We search 13 crystals of space group Cm that contain arsenic for a shear modulus of 27 GPa, within 1 GPa, calculating one candidate at a time with PBE in VASP 6.6.1.

Earlier calculations tell us the formation energy of all the candidates. Let us write them down.

| candidate | formation energy (eV/atom) |
|---|---|
| GaIn5As6 | −0.2518 |
| AlIn2As2P | −0.3269 |
| Al3GaSbAs2P | −0.3690 |
| Al2Ga2SbAs2P | −0.3301 |
| Al4SbAs2P | −0.4038 |
| In3AsPN | −0.0325 |
| Al4SbAsP2 | −0.4244 |
| Al2SbAs | −0.2995 |
| Al3Ga2Sb3As2 | −0.2409 |
| Al2InAsP2 | −0.4445 |
| Mg6SbAs3 | −0.5348 |
| Al3As2P | −0.5297 |
| Al6SbAs4P | −0.4367 |

Among crystals of space group Cm that contain arsenic, a higher formation energy mostly goes with a lower shear modulus, judging by earlier results. That guides our choice here.

We try Al2InAsP2 first and find 39 GPa. The result is above the target, so we go for a higher formation energy. With GaIn5As6, at −0.2518 eV/atom, we get 27 GPa. That is the one we want, so we stop the search after two runs.